Worked exercise: from a list of 10 crystals that contain platinum, identify one with a mean nearest-neighbour distance of 2.42 Å, give or take 0.01 Å. The calculations use PBEsol in VASP and are done one by one.

We start from the following table, which gives the known mean atomic mass of each candidate.

| candidate | structure | mean atomic mass (u) |
|---|---|---|
| PtIr | WC type | 194 |
| FeCo2Ni4Pt | P-4m2 | 75 |
| Ti2Pt | antifluorite | 97 |
| CoPtSi2 | Pmc2_1 | 78 |
| Fe6PdPt | P4/mmm | 80 |
| PdPtTe4 | P2_1/c | 135 |
| PtRu7 | Im-3m | 113 |
| Al3NiPtRh | Amm2 | 73 |
| BePt2Si | Heusler | 107 |
| ZrPt | Cmcm | 143 |

For crystals that contain platinum, earlier results indicate that the mean nearest-neighbour distance is mostly larger where the mean atomic mass is higher. We let this steer the search.

1. The first candidate is CoPtSi2, whose mean nearest-neighbour distance comes out at 2.29 Å.
2. Since the value is too low, we choose PtRu7, with a higher mean atomic mass of 113 u, and obtain 2.63 Å.
3. From a linear estimate, a mean atomic mass of about 91 u should hit the target. Of the remaining crystals, Ti2Pt is closest at 97 u, and its result is 2.62 Å.
4. The result is above the target. The next candidate should have a lower mean atomic mass, and Fe6PdPt, at 80 u, gives 2.60 Å.

Taking the results so far together with the rule that has guided the search, the crystal we are looking for should have a mean atomic mass between 78 u and 80 u. None of the candidates not yet tried falls within that range, so the search ends here. The closest result was that of CoPtSi2, at 2.29 Å.